The question addressed here is at which strain along [0001] under uniaxial stress the basal-plane product of resistivity and mean free path of MoP (WC type) reaches 12.58 ×10⁻¹⁶ Ω m², within 0.02 ×10⁻¹⁶ Ω m². It is answered by PBEsol calculations in the unnamed code. Within the present scheme, calculations are possible exclusively at -0.8, 0, +0.8 and +1.6 %.

The initial run is made at 0 % and yields 12.31 ×10⁻¹⁶ Ω m².
The value falls short of the target. Since one run does not indicate the direction of change, a second calculation is made at -0.8 %. It gives 12.27 ×10⁻¹⁶ Ω m².
As the previous step increased the distance from the target, the next run is made at +0.8 %, on the opposite side, with the result 12.43 ×10⁻¹⁶ Ω m².
Linear estimation from the last two results places the target near +2.30 %. The closest setting available is +1.6 %, where the value is 12.57 ×10⁻¹⁶ Ω m².
With this result inside the tolerance, the search ends.

The runs described above are listed below in the order in which they were performed.

```json
[
  {"strain (%)": 0, "basal-plane product of resistivity and mean free path (×10⁻¹⁶ Ω m²)": 12.31},
  {"strain (%)": -0.8, "basal-plane product of resistivity and mean free path (×10⁻¹⁶ Ω m²)": 12.27},
  {"strain (%)": 0.8, "basal-plane product of resistivity and mean free path (×10⁻¹⁶ Ω m²)": 12.43},
  {"strain (%)": 1.6, "basal-plane product of resistivity and mean free path (×10⁻¹⁶ Ω m²)": 12.57}
]
```